**The strain along [1-100] under uniaxial stress at which MgZnO2 (R-3m) reaches a target density**

We look for the strain along [1-100] under uniaxial stress at which the density of MgZnO2 (R-3m) reaches 5.464 g/cm³ within 0.005 g/cm³, and answer this with rigid-ion Morse calculations in LAMMPS 22 Jul 2025. The available settings are -2, -1, 0, +1 and +2 %, and no others.

A first calculation at 0 % gives 5.440 g/cm³. So far the result is too low, and stretching a crystal usually lowers its density. The search therefore continues with −1 % and obtains 5.467 g/cm³. The value falls within the tolerance, and the search concludes here.